Calculations with SevenNet-0 in SevenNet 0.13.0, one candidate at a time, are to find which of 10 crystals of space group P1 that contain oxygen has a Debye temperature of 504.3 K within 10.0 K. Earlier calculations supply the volume per atom of the candidates, which the table below collects.

| candidate | volume per atom (Å³) |
|---|---|
| Li8SeS3O16 | 12.7 |
| Na8GeSnO6 | 16.5 |
| Na6Li2HfO6 | 12.5 |
| Ge3Se4O2 | 24.7 |
| Si3GeN4O2 | 12.6 |
| SiGe3N4O2 | 13.7 |
| Al5In3O12 | 9.8 |
| Al3In5O12 | 10.9 |
| SiGeSnO6 | 15.3 |
| ZrSi2GeN4O2 | 14.0 |

Among crystals of space group P1 that contain oxygen, a larger volume per atom has mostly come with a lower Debye temperature in earlier results, which guides the selection.

Starting with Na8GeSnO6, the result is 310.7 K. The result is too low, which points to a smaller volume per atom. The next candidate is therefore Al3In5O12, with a volume per atom of 10.9 Å³, and it gives 486.0 K. The last two results, joined by a straight line, point to a volume per atom of about 10.3 Å³. Of the remaining crystals, Al5In3O12, with 9.8 Å³, is closest and gives 607.5 K. The search ends here. Its guiding rule and the values found so far require a volume per atom between 9.8 Å³ and 10.9 Å³, a range that none of the untried candidates occupies. The closest value, 486.0 K, was found for Al3In5O12.